## How to set the share of P replaced by As so that MoP2 (C2/m) reaches a chosen lattice parameter c

The question is at which share of P replaced by As the lattice parameter c of MoP2 (C2/m) reaches 7.5005 Å, within 0.0100 Å. I answered it with PBEsol calculations in GPAW. You can't pick an arbitrary value here. Runs are possible only at 0, 25, 50, 75 and 100 %.

The run at 75 % is the starting point, and it yields 7.6283 Å. Too high, but a single run doesn't show the trend. A second run at 100 % gives 7.6802 Å. A linear estimate from the last two runs says about 13 %. So the next run is at 25 %, the nearest available, giving 7.5056 Å. That is within the tolerance, so the search stops here.

All of the runs discussed so far, in the sequence they were performed:

| share replaced (%) | c (Å) |
|---|---|
| 75 | 7.6283 |
| 100 | 7.6802 |
| 25 | 7.5056 |